Calculations with PBE+D3(BJ), run in VASP, are used to find the pressure that gives Zn3Cu3S5O (P3m1) a mean nearest-neighbour distance of 2.132 Å within 0.001 Å. Runs may be made at 0, 1, 2 and 3 GPa. No other settings are possible.

At 2 GPa, the first calculation yields 2.135 Å.

The value obtained is too high. Physically, pressure usually brings the atoms closer together. The search accordingly proceeds to 3 GPa, with a result of 2.132 Å.

The result lies within the tolerance of the target value, so the search is complete after two runs.